**The pressure needed for a target minimum direct gap in MgSnO2 (P4mm)**

Goal: find the pressure that brings the minimum direct gap of MgSnO2 (P4mm) to 2.60 eV, give or take 0.02 eV. Method: HSE06+D3(BJ), code: VASP. Before these calculations, all structures had been relaxed with PBE+D3(BJ). Only 0, 1, 2 and 4 GPa are available as settings for a run.

Our first setting is 1 GPa. It gives 2.70 eV. Too high, but one point says nothing about the direction. A second run at 4 GPa gives 2.48 eV. From the last two runs, a straight line predicts the target at roughly 2.4 GPa. The nearest setting on offer is 2 GPa. It yields 2.61 eV. This is close enough to the target of 2.60 eV, and the search stops after three runs.